We search 9 crystals with the rock-salt structure for a band gap of 5.897 eV, within 0.200 eV, calculating one candidate after another with HSEsol in VASP 6.6.1. Structure relaxation was done first, with PBEsol, and the values here build on those structures. The mean atomic mass of each candidate is already known and listed here.

```
candidate  mean atomic mass (u)
MgO                        20.2
ZnTe                       96.5
MnTe                       91.3
SrTe                      107.6
PbSe                      143.1
AlN                        20.5
TlCl                      119.9
CaSe                       59.5
LaBi                      173.9
```

We can use what is known for crystals with the rock-salt structure. In earlier results, those with a higher mean atomic mass mostly had a smaller band gap, so that is how we pick.

1. For MnTe, the first candidate, the band gap is 0.000 eV.
2. Since that is too low, we choose MgO, with a lower mean atomic mass of 20.2 u, and obtain 6.406 eV.
3. The linear estimate from the last two results is a mean atomic mass of about 25.8 u. Of those left, AlN is nearest at 20.5 u: 5.874 eV.

This is the crystal we were after, found after three runs.